The goal is to find the pressure that brings the volume per atom of Sc2InN3 (P-3m1) to 11.75 Å³, with a tolerance of 0.01 Å³. Each run is an MS2 calculation in VASP. The settings you can choose from are 0, 1.5, 3 and 4.5 GPa, and nothing in between can be run.

We start at 0 GPa and get 11.84 Å³. The current value is too high. We know that pressure lowers the volume per atom. That points to 3 GPa as the next setting, and it gives 11.67 Å³. Drawing a straight line through the last two results, we expect the target at about 1.6 GPa. We run at the closest available setting, 1.5 GPa, and get 11.75 Å³. This lies within the tolerance of the target, so no further runs are needed.